## Finding a crystal among films that contain tin that has the wanted electron affinity

This entry follows a search through 9 films that contain tin for an electron affinity of 3.4 eV, within 0.1 eV. Each candidate is calculated in turn with revPBE, using GPAW 26.7.0. The crystal structures were relaxed with PBEsol before these calculations. Earlier calculations give the band gap of each candidate, listed below.

```json
[
  {"candidate": "Si2GeSn(11-20)", "crystal structure": "R3m", "film": "6.1 Å, H-capped", "band gap (eV)": 1.5},
  {"candidate": "WSnTe2S2(110)", "crystal structure": "Imm2", "film": "5.4 Å", "band gap (eV)": 0.5},
  {"candidate": "Ge3Sn3Te3SeS2(010)", "crystal structure": "Cm", "film": "6.2 Å", "band gap (eV)": 0.6},
  {"candidate": "CsRbSnF6(11-20)", "crystal structure": "P3m1", "film": "6.2 Å", "band gap (eV)": 5.3},
  {"candidate": "ZnSnTeC(11-20)", "crystal structure": "R3m", "film": "7.6 Å", "band gap (eV)": 0.5},
  {"candidate": "Na2CdSnSe4(010)", "crystal structure": "C2/m", "film": "9.9 Å", "band gap (eV)": 0.5},
  {"candidate": "SnTe(001)", "crystal structure": "rock salt", "film": "6.3 Å", "band gap (eV)": 0.6},
  {"candidate": "Ba2SnO4(001)", "crystal structure": "I4/mmm", "film": "19.9 Å", "band gap (eV)": 2.5},
  {"candidate": "Si3GeSn2(100)", "crystal structure": "Imm2", "film": "6.2 Å, H-capped", "band gap (eV)": 1.1}
]
```

Among films that contain tin, a larger band gap has mostly gone with a smaller electron affinity in earlier results, and the search uses that as a guide.

1. Starting with CsRbSnF6(11-20), we get 2.2 eV.
2. That is too low, so next comes a crystal with a smaller band gap: Ba2SnO4(001), at 2.5 eV. It gives 1.1 eV.
3. With Ba2SnO4(001), the result moved away from the target instead of toward it. The band gap isn't all that counts, so we go on with the search. Since that is too low, we pick WSnTe2S2(110), whose band gap is smaller at 0.5 eV. Its result is 4.5 eV.
4. From the last two results, a straight line suggests a band gap of roughly 1.1 eV. We try Si3GeSn2(100) (1.1 eV), the nearest remaining, and get 3.5 eV.

That fits, so the search stops with this crystal.